Control of the density of states near the Fermi level of Co2Ni2Pd (R-3m) by biaxial strain in the (0001) plane

Using VASP with PBEsol, we search for the biaxial strain in the (0001) plane that brings the density of states near the Fermi level of Co2Ni2Pd (R-3m) to 1.27 states/eV per atom within 0.01 states/eV per atom. Calculations are available only at -1, 0, +1 and +2 %.

The first run, at 0 %, gives 1.23 states/eV per atom. A second point is needed, as the value is too low and its trend unknown. At +1 %, it is 1.27 states/eV per atom. The result lies within tolerance, so the search stops after two runs.